Which of 12 crystals that contain phosphorus has an elastic constant C11 of 78.1 GPa, within 9.0 GPa? The elastic constant C11 is calculated with PET-OMat-S in UPET, one candidate at a time.

The table below collects the volume per atom of the candidates, as found in earlier calculations.

| candidate | structure | volume per atom (Å³) |
|---|---|---|
| Al2AsP | R3m | 22.2 |
| Ga2SbAs2P | I-4m2 | 26.1 |
| Ca3Ag3SbP2 | P-6 | 22.0 |
| CaGeP2 | P3m1 | 26.7 |
| LaEuP2O8 | I-4m2 | 13.7 |
| CrFeNi2P2 | P-62m | 11.2 |
| B4AsP3 | I-42m | 12.3 |
| AlGa5Sb3P3 | R3 | 25.4 |
| SrCdP | P-6m2 | 26.1 |
| In5As2P3 | R3m | 27.7 |
| In2TlP3 | I-4m2 | 27.1 |
| Cu2GeAsP | P4mm | 18.0 |

Since earlier results for crystals that contain phosphorus show that those with a larger volume per atom mostly have a lower elastic constant C11, the volume per atom of each candidate offered a guide to where its elastic constant C11 would lie.

Starting with LaEuP2O8, the calculation gives 184.1 GPa.

The result lies above the target. The next candidate therefore has a larger volume per atom: Ca3Ag3SbP2, at 22.0 Å³, which gives 100.8 GPa.

A straight line through the last two results puts the target at a volume per atom of about 24.3 Å³. Of the candidates left, AlGa5Sb3P3 comes nearest (25.4 Å³), and it gives 97.3 GPa.

With the value too high, a candidate with a larger volume per atom follows. CaGeP2, whose volume per atom is 26.7 Å³, gives 43.2 GPa.

This is too low, so a crystal with a smaller volume per atom is next: Ga2SbAs2P, whose volume per atom is 26.1 Å³. It gives 75.6 GPa.

With this, the search has found the crystal it was looking for after five runs.